**Finding a crystal with the wanted electron affinity among films that contain tellurium**

Among 13 films that contain tellurium, I wanted one with an electron affinity of 3.92 eV, to within 0.03 eV. The electron affinity was calculated with LDA in GPAW 26.7.0 for one candidate at a time. Structure relaxation was done earlier with PBE, and I kept those structures here.

For each candidate, the band gap from earlier calculations is as follows.

```
candidate         crystal structure                     film  band gap (eV)
CdPbTe2(100)                 Pmn2_1                    9.1 Å          0.774
CdPbTeSe(11-20)                 R3m                    8.7 Å          1.558
Ge3TeSeS(010)                    Cm                    8.0 Å          0.948
Cd3Te2S(100)                  I-4m2                    4.5 Å          1.646
ZnBe3TeSe2S(010)                 Cm                    7.6 Å          2.002
ZnCd2Te3(11-20)                P3m1                    6.9 Å          1.462
Pb5TeS4(100)                   C2/m                   12.4 Å          0.713
HgZnTe2(11-20)                  R3m                   11.3 Å          0.726
SrCdGeTe4(100)                    –  13 Å, Te at the surface          0.537
GeSnSb2Te5(010)                  Cm                    6.2 Å          0.760
Cd2TeS(11-20)                     –   8 Å, Te at the surface          1.692
Si5Te2S8(110)                     –  10 Å, Te at the surface          1.558
ZnTe(11-20)                wurtzite                    6.5 Å          2.072
```

For films that contain tellurium, earlier results point to a pattern: a larger band gap usually comes with a smaller electron affinity. That is what I went by here. The search starts at Ge3TeSeS(010), whose electron affinity is 4.13 eV. That is too high, so next is a crystal with a larger band gap: ZnCd2Te3(11-20), with 1.462 eV. It gives 4.05 eV. Since the result is above the target, I picked Cd3Te2S(100), with a larger band gap of 1.646 eV. Its result is 3.89 eV. This crystal fits the target within the tolerance, and I stopped the search after three runs.